The aim of this search is to find the biaxial strain in the (001) plane at which the mean nearest-neighbour distance of Zr3Hf2O10 (I4/mmm) reaches 2.2064 Å, within 0.0020 Å. The question is answered with PBEsol calculations in VASP 6.6.1. For this question, the available settings are -1, 0, +1 and +2 %. Runs at any setting in between cannot be made.

The initial run is made at 0 % and gives 2.1824 Å. Stretching a crystal usually moves its atoms apart, as is known from physics. With the current value too low, this fixes the side on which the next setting lies, and +1 % was therefore run. Its result was 2.1944 Å. By a linear estimate from the two most recent runs, the target lies at about +2.0 %. The calculation at the nearest available setting, +2 %, gives 2.2067 Å. The value now agrees with the target of 2.2064 Å within the tolerance, and the search is complete after three runs.

The runs discussed so far are summarised in the table below, which keeps the order in which they were performed.

| strain (%) | mean nearest-neighbour distance (Å) |
|---|---|
| 0 | 2.1824 |
| 1 | 2.1944 |
| 2 | 2.2067 |